## Search over pressure for a set Debye temperature of Mg2FeH6 (Fm-3m)

At what pressure does the Debye temperature of Mg2FeH6 (Fm-3m) reach 952 K, within 7 K? To be settled by PBEsol calculations in Quantum ESPRESSO. Only 0, 5, 10 and 20 GPa can be run, and nothing else is available.

The first calculation, at 0 GPa, comes out at 809 K. A value below the target at the end of the range leaves only one direction open. The run with 5 GPa comes next and gives 854 K. A straight line through the last two runs reaches the target at about 15.9 GPa. Nearest available setting is 20 GPa, which gives 951 K. This is close enough to 952 K, so the search ends here, after three runs.